# Search among crystals with the rock-salt structure for a given bulk modulus

Which of 9 crystals with the rock-salt structure has a bulk modulus of 54.2 GPa, within 6.0 GPa? Candidates are calculated one after another with PET-OMAD-S, run in UPET.

Earlier calculations give the following values of mean nearest-neighbour distance for the candidates.

| candidate | mean nearest-neighbour distance (Å) |
|---|---|
| ScAs | 2.706 |
| SrS | 2.985 |
| ZrN | 2.275 |
| PbTe | 3.220 |
| PdTe | 2.759 |
| SrO | 2.562 |
| TlI | 3.436 |
| HfB | 2.397 |
| SrSe | 3.099 |

Earlier results for crystals with the rock-salt structure show that those with a larger mean nearest-neighbour distance mostly have a lower bulk modulus. This was used to guide the choice.

The first candidate is SrO, with a bulk modulus of 88.3 GPa. Too high. Next comes PdTe, whose mean nearest-neighbour distance is larger (2.759 Å). Result: 109.3 GPa. Contrary to the rule of thumb, the value for PdTe lies further from the target. Evidently more than the mean nearest-neighbour distance matters. The search proceeds. To bring the result down, SrSe is calculated next, with a larger mean nearest-neighbour distance of 3.099 Å. It gives 40.5 GPa. The last two results, joined by a straight line, point to a mean nearest-neighbour distance of about 3.031 Å. Nearest among those left is SrS (2.985 Å), which gives 51.4 GPa. SrS meets the target of 54.2 GPa with 51.4 GPa, after four runs.